# Candidates from point defects in crystals that contain selenium with a prescribed change in volume per atom

We sought, among 15 point defects in crystals that contain selenium, a crystal with a change in volume per atom of -1.5 %, within 0.1 %. The change in volume per atom was calculated for one candidate at a time with rev-vdW-DF2 in VASP 6.6.1. Earlier calculations provide the distance to the site's neighbours for every candidate. These values are collected in the following table.

\begin{tabular}{lrrr}
\hline
candidate & crystal structure & defect & mean distance to neighbours (Å) \\
\hline
W4Se5S3 & P3m1 & Bi-doped, cell of 36 atoms & 2.899 \\
WMoTe3Se & P-3m1 & S-doped, cell of 36 atoms & 2.415 \\
NbWSe4 & P-3m1 & Ta-doped, cell of 36 atoms & 2.595 \\
Mo2Te3Se & Pmm2 & 25\% Bi & 3.004 \\
GeSnSe2 & Pmn2\_1 & 25\% Bi & 2.888 \\
WMoSe2S2 & P-6m2 & Ta-doped, cell of 24 atoms & 2.459 \\
Pt4Se5S3 & P3m1 & Nb-doped, cell of 36 atoms & 2.631 \\
NbW3SeS7 & P3m1 & As-doped, cell of 36 atoms & 2.672 \\
Sb2Se3 & Pnma & Cl-doped, cell of 40 atoms & 2.924 \\
TaMoSeS3 & P3m1 & 16.7\% As & 2.803 \\
TaMoSe3S & P3m1 & As-doped, cell of 24 atoms & 2.557 \\
TaWSe4 & P-6m2 & 6.25\% As, +0.5\% biaxial strain in the (0001) plane & 2.558 \\
NbSe2 & P-6m2 & Br-doped, cell of 36 atoms & 2.677 \\
Zr2Te3Se & P3m1 & 8.33\% I, −0.5\% biaxial strain in the (0001) plane & 2.990 \\
TiPtSe2S2 & P-3m1 & V-doped, cell of 24 atoms & 2.450 \\
\hline
\end{tabular}

Previous results for point defects in crystals that contain selenium show a general tendency for the change in volume per atom to be larger when the distance to the site's neighbours is larger, and candidates were chosen with this in mind.

The calculation for Ta-doped NbWSe4, the first candidate, gives 0.6 %.

Being above the target, this result points to a smaller distance to the site's neighbours. V-doped TiPtSe2S2, with 2.450 Å, was therefore calculated next and gives -1.6 %.

This crystal is therefore the one sought, and the search ends here.